Which strain along [0001] under uniaxial stress gives CaZn2P2 (P-3m1) a minimum direct gap of 1.43 eV, within 0.02 eV? This is found by calculation, with r2SCAN in GPAW 26.7.0. The structures used here were relaxed in advance at the PBEsol level. No setting other than -3, -2, -1 and 0 % can be run.

The first run, at 0 %, gives 1.48 eV.

The first run used the setting at one end of the range, and its value was too high. Only settings on one side remain, so -1 % is next. It gives 1.42 eV.

This is close enough, and the search ends.